Progress on matching a set band gap among crystals of space group C2/m

We set out to find which of 14 crystals of space group C2/m has a band gap of 3.03 eV, within 0.20 eV, calculating the band gap with r2SCAN in the unnamed code for one candidate at a time. The structures used here were relaxed beforehand with PBEsol. Below, each candidate appears with its mean atomic mass, which was available from the outset.

\begin{tabular}{lr}
\hline
candidate & mean atomic mass (u) \\
\hline
PtSnTe4 & 137.36 \\
Zr4CoIr7 & 147.45 \\
In2O3 & 55.53 \\
TaW6 & 183.43 \\
HfSiO4 & 45.10 \\
Sc3InN4 & 38.21 \\
Ni2AsP & 55.82 \\
Cs4ZrHfI8Br4 & 118.68 \\
LuAl2GaO6 & 39.47 \\
TaNbV2C4 & 52.97 \\
Sr3Nb2S7 & 56.09 \\
Cu2As2O7 & 35.36 \\
SiGe3O8 & 31.16 \\
Sc3Al2InN6 & 32.31 \\
\hline
\end{tabular}

Since earlier work on crystals of space group C2/m found that a higher mean atomic mass usually accompanies a smaller band gap, the candidates were chosen with this in mind.

The search opened with Sc3Al2InN6, which gave 1.25 eV.

That was lower than wanted, so the search continued with SiGe3O8, which has a lower mean atomic mass at 31.16 u. Its result was 3.04 eV.

That matches the target of 3.03 eV, and the search was complete.